**Search of crystals that contain gallium for a wanted effective electron mass**

A crystal with an effective electron mass of 0.15 mₑ, within 0.02 mₑ, was sought among 11 crystals that contain gallium. The effective electron mass was calculated for one candidate after another with PBE in SIESTA. The table below gives the band gap for each candidate, as obtained in earlier calculations.

| candidate | band gap (eV) |
|---|---|
| Lu2AlGaIn2N6 (Pm) | 1.2 |
| YAlGa2O6 (R3) | 3.3 |
| Al2Ga3InN6 (Cm) | 1.7 |
| Ga5In2P7 (R3m) | 0.8 |
| LuAl6GaO12 (R3) | 4.4 |
| GaTlTeSe (Fmmm) | 0.5 |
| Al2GaSb3 (I-4m2) | 0.6 |
| YGaO3 (R-3c) | 3.6 |
| LuAlGa2O6 (Cm) | 2.4 |
| Al2Ga2SiO8 (Cm) | 3.0 |
| GaIn3O6 (Cm) | 0.9 |

For crystals that contain gallium, a larger band gap has been found in earlier results to go mostly with a larger effective electron mass. The choice was guided by this.

For YGaO3, the first candidate, the effective electron mass came out as 0.51 mₑ. To bring the result down, Al2GaSb3 was taken next, as its band gap of 0.6 eV is smaller. It gave 0.05 mₑ. From a straight line through the last two results, a band gap of about 1.3 eV would be needed. Lu2AlGaIn2N6, with 1.2 eV, is the closest of those left and gave 0.15 mₑ. This agrees with the target of 0.15 mₑ within the tolerance, and the search was concluded with this crystal. In total, three runs were made.